Which of 12 crystals that contain tellurium has a formation energy of -0.56 eV/atom, within 0.03 eV/atom? To answer this, the candidates are calculated one at a time with PET-OMat-S+D3(BJ) in UPET. The table below lists the volume per atom of each candidate. These values come from earlier calculations.

\begin{tabular}{lr}
\hline
candidate & volume per atom (Å³) \\
\hline
Cd5TeSe2S2 (R3m) & 28.38 \\
Zn5Te4Se (I-4) & 27.03 \\
MgZn2Al3Sb3Te3 (Cm) & 29.42 \\
Bi4Sb4TeSe5S6 (Pm) & 26.53 \\
GaTlTeSe (P3m1) & 30.12 \\
InSb3Te5Se (Pm) & 30.24 \\
ScAgTeS (I2\_12\_12\_1) & 27.64 \\
In4Cu4TeSe3S4 (P1) & 23.10 \\
HgZnTe2 (P3m1) & 31.61 \\
Sb2Te3 (R-3m) & 31.93 \\
Sc2Sb2Te3S3 (Cm) & 26.64 \\
Mg6TeS5 (C2) & 23.74 \\
\hline
\end{tabular}

For crystals that contain tellurium, a larger volume per atom mostly goes with a higher formation energy. The search uses this as a guide. The first candidate is Mg6TeS5. Its formation energy comes out as -1.37 eV/atom. The result is too low. The next candidate is GaTlTeSe, with a larger volume per atom of 30.12 Å³. It gives -0.22 eV/atom. On a straight line through the last two points, the target lies at a volume per atom of about 28.23 Å³. Cd5TeSe2S2, with 28.38 Å³, is nearest among those left. Its result is -0.54 eV/atom. So this crystal meets the target of -0.56 eV/atom. The search stops.